**Target mean nearest-neighbour distance of Co3IrRu3 (P3m1): determination of the required strain along [0001] under uniaxial stress**

At which strain along [0001] under uniaxial stress does the mean nearest-neighbour distance of Co3IrRu3 (P3m1) come to 2.5239 Å, within 0.0020 Å? This is answered by PBE calculations carried out in VASP. Only -3, -2, -1 and 0 % are supported as settings for new runs.

The calculation at 0 % yields 2.5527 Å. It is known that stretching a crystal usually moves its atoms apart. With the current value too high, -1 % was therefore chosen next, and 2.5383 Å was obtained. From a straight line through the last two results, the target is expected at about -2.0 %. The run at -2 %, the nearest possible, gives 2.5242 Å. With this, 2.5239 Å is matched within the tolerance after three runs, and the search is closed.